The task is to locate the strain along [0001] under uniaxial stress for which the minimum optical phonon frequency of WMo2 (CdI2 type) equals 168 cm⁻¹, with a tolerance of 1 cm⁻¹. All runs use PET-OMAD-S in UPET 0.3.1. Runs can be carried out at -2.4, -1.2, 0, +1.2 and +2.4 %, and at no other settings.

For the first run, at 0 %, the value obtained is 173 cm⁻¹. A second run at +2.4 % serves to find the direction, as the first value is too high. This run yields 178 cm⁻¹. From a straight line through the latest two points, the target is expected at about -2.4 %. The next run therefore uses -2.4 %, the closest available setting, and yields 168 cm⁻¹. The result is close enough to the target value of 168 cm⁻¹, so the search ends after three runs.